We search among 12 crystals of two elements for one whose volume per atom equals 25.6 Å³ to within 0.8 Å³. Each candidate is calculated in turn, using PBE in VASP.

The mean atomic mass is already known for every candidate, and the table below lists it.

```
candidate  structure  mean atomic mass (u)
Si6Ge           Cmm2                 34.45
RhH3       ReO3 type                 26.48
Ge2N            R-3m                 53.09
SiAs3          Fm-3m                 63.21
ZrB        rock salt                 51.02
GaO4          P4/mmm                 26.74
Ti3H2         P4/mmm                 29.12
Ge2Sb         P4/mmm                 89.01
AlNi3          P-6m2                 50.77
Cd4Te          F-43m                115.45
Hf3F2          Pm-3m                114.69
CsAs       CsCl type                103.92
```

In earlier results for crystals of two elements, a higher mean atomic mass has mostly been accompanied by a larger volume per atom. We use this trend to decide which of the candidates to examine.

The search begins with CsAs, which yields 39.8 Å³.

Being above the target, the result points toward a lower mean atomic mass, so we calculate AlNi3 (50.77 u) and find 11.6 Å³.

Being below the target, the result points toward a higher mean atomic mass, so we calculate SiAs3 (63.21 u) and find 18.1 Å³.

Because the last value is too low, the next candidate should have a higher mean atomic mass. Ge2Sb, at 89.01 u, is chosen and yields 25.1 Å³.

With that, the search is over, since this crystal matches the target within the tolerance after four runs.